Target: mean nearest-neighbour distance of LaLuO3 (P3m1) equal to 2.2746 Å ± 0.0007 Å, varying the biaxial strain in the (0001) plane. Method: MACE-MPA-0, run in MACE. Runs can be performed at -1.6, -0.8, 0, +0.8 and +1.6 %, and at no other setting.

The first run, at 0 %, gives 2.2788 Å. The setting -1.6 % is chosen next, since the value so far is too high and stretching a crystal usually moves its atoms apart. The calculation at -1.6 % gives 2.2727 Å. Assuming a straight line through the last two results, the target lies near -1.10 %. The run is made at the closest available setting, -0.8 %, and gives 2.2762 Å. Between the neighbouring settings -1.6 % and -0.8 % the result passes 2.2746 Å, yet both results lie outside the tolerance. The best available setting is -0.8 %, giving 2.2762 Å. A linear estimate puts the target at roughly -1.17 %.